**Hf2SiGeO8 (I-4): strain along [100] under uniaxial stress required for a target transverse strain**

Runs with PBEsol in Quantum ESPRESSO are used to locate the strain along [100] under uniaxial stress at which the transverse strain of Hf2SiGeO8 (I-4) equals -0.978 %, within 0.100 %. Settings that can be run are limited to -3, -1.5, +1.5 and +3 %.

Run 1, at -1.5 %, gives 0.496 %. The value is too high. A crystal that is stretched in one direction usually shrinks across it, so the search moves to +3 %, which gives -0.924 %. That meets the target -0.978 % within tolerance. Search stopped after two runs.